This search looks for a crystal among 12 crystals that contain nitrogen whose minimum direct gap comes to 3.42 eV, to within 0.10 eV. Each is calculated in turn with GLLB-SC in GPAW. All structures were relaxed with PBE before these calculations. The table lists the known mean atomic mass of each candidate.

```
candidate  structure  mean atomic mass (u)
Al2GaN3           Pm                  27.6
Zr2SnN4         Imma                  51.0
Hf5SnN8         R-3m                  80.2
GaInN2        Pmc2_1                  53.1
MgSiN2          P3m1                  20.1
ZrSi2N4           Pm                  29.1
YScGaN3         P3m1                  40.9
Al2GaInN4      P-42m                  36.8
ScGaN2          R-3m                  35.7
SiGeN2O         P2_1                  28.9
Ga5InN6           R3                  45.6
Al3InN4           Pm                  31.5
```

Earlier results on crystals that contain nitrogen show a trend: where mean atomic mass is higher, minimum direct gap is mostly smaller. Candidates are chosen with this in mind. Starting point SiGeN2O, result 5.88 eV. Result too high. Next candidate GaInN2, mean atomic mass 53.1 u, higher than before. Result 1.15 eV. The last two points, joined by a straight line, reach the target at mean atomic mass ≈ 41.5 u. Next YScGaN3 (40.9 u): 3.28 eV. A straight line through the last two results puts the target at a mean atomic mass of about 40.1 u. Closest remaining: Al2GaInN4 (36.8 u), giving 3.10 eV. Against expectation, Al2GaInN4 lands further from the target. So mean atomic mass is not the only factor. Result too low. Next candidate Al3InN4, mean atomic mass 31.5 u, lower than before. Result 3.46 eV. That matches the target of 3.42 eV, so this crystal is the answer. Search closed after five runs.